Target: a band gap of 3.2 eV, within 0.1 eV. Candidates: 8 crystals of space group I-4. Method: WC in Quantum ESPRESSO, one candidate per run. The geometries used here were relaxed with PBEsol in an earlier step.

Each candidate's mean atomic mass is known in advance and listed below.

| candidate | mean atomic mass (u) |
|---|---|
| SrCaAu4O8 | 74.54 |
| In2HgS4 | 79.78 |
| LiGeBO4 | 22.05 |
| In2HgSe4 | 106.59 |
| ZrHfGe2O8 | 45.25 |
| In2HgTe4 | 134.38 |
| ZrHfTi2O8 | 41.12 |
| NaGa2AgSe4 | 73.27 |

Earlier results for crystals of space group I-4 show that a higher mean atomic mass mostly goes with a smaller band gap. This guides the choice.

1. The first candidate is In2HgSe4, with a band gap of 0.5 eV.
2. Too low, so the search moves to a lower mean atomic mass and takes ZrHfTi2O8 (41.12 u), which yields 3.2 eV.

The search ends here. This crystal meets the target of 3.2 eV.